This section searches 11 crystals of space group Cmmm that contain germanium for a bulk modulus of 183.99 GPa ± 3.00 GPa. Calculations use PBEsol in the unnamed code, one candidate at a time.

The formation energy of each candidate is known from earlier calculations:

| candidate | formation energy (eV/atom) |
|---|---|
| Ta2SiGe | -0.22 |
| MnCd2Re5Ge4 | 0.34 |
| Sr2Ca4GeSnO2 | -1.60 |
| HfGeO4 | -2.56 |
| VMoGe4 | -0.23 |
| SiGeO4 | -2.24 |
| ZrGeO4 | -2.52 |
| TaWSi2Ge2 | -0.30 |
| TiGeO4 | -2.43 |
| Mn3Cd2Re3Ge4 | 0.23 |
| W2Si3Ge | -0.33 |

Trend used for selection, valid for crystals of space group Cmmm that contain germanium: a higher formation energy usually goes with a lower bulk modulus, according to earlier results.

For SiGeO4, the first candidate, the calculation gives 261.75 GPa. The result exceeds the target. The next choice, TaWSi2Ge2, has a higher formation energy of -0.30 eV/atom and gives 194.53 GPa. A straight line through the last two results puts the target at a formation energy of about 0.00 eV/atom. Of the candidates left, Ta2SiGe comes nearest, at -0.22 eV/atom, and it gives 183.56 GPa. The result matches 183.99 GPa, so this crystal is the one sought. The search ends after three runs.